Target: a lattice parameter a of 6.64 Å (tolerance 0.01 Å) for KBi2 (I4_1/amd), adjusted through the share of K replaced by Rb. Method: PBEsol, Quantum ESPRESSO 7.5. The computed settings are restricted to 0, 25, 50, 75 and 100 %.

A first run was made at 0 %. It gives 6.50 Å.

An end setting was used first and its value is too low. Only one side is left to search, and 50 % comes next, with 6.60 Å.

A straight line through the last two runs reaches the target at about 70 %. The nearest available setting is 75 %, which gives 6.64 Å.

This is within the tolerance, and the search ends after three runs.